The question is which share of Pd replaced by Au brings the lattice parameter a of SrPd2Ge2 (I4/mmm) to 6.2918 Å within 0.0050 Å. It is answered by runs with PET-MAD-S 1.6 in UPET 0.3.1. The available settings are limited to 0, 25, 50, 75 and 100 %.

A first calculation at 0 % yields 6.2771 Å. At the extreme setting of the first run, the value is too low. This leaves settings on one side only. The search moves to 25 %. It gives 6.3025 Å. The results for 0 % and 25 % lie on either side of 6.2918 Å. These are neighbouring settings. Neither falls within the tolerance. The closer result comes from 25 %: 6.3025 Å. A straight line between them would reach 6.2918 Å near 14 %.